Calculations with r2SCAN in VASP 6.6.1 are used to locate the biaxial strain in the (0001) plane at which Si4Ge7Sn3 (R3m) has a volume per atom of 25.010 Å³, within 0.030 Å³. Calculations are available only at 0, +0.5, +1 and +1.5 %.

The first run, at 0 %, gives 24.422 Å³. It is known that stretching a crystal usually gives it more volume. Given a result that is too low, the search continued with +1 %, which gave 24.814 Å³. A linear estimate from the last two runs places the target near +1.50 %. The closest setting that can be used is +1.5 %, and it yields 25.013 Å³. This satisfies the tolerance around the target 25.010 Å³, and the search concludes after three runs.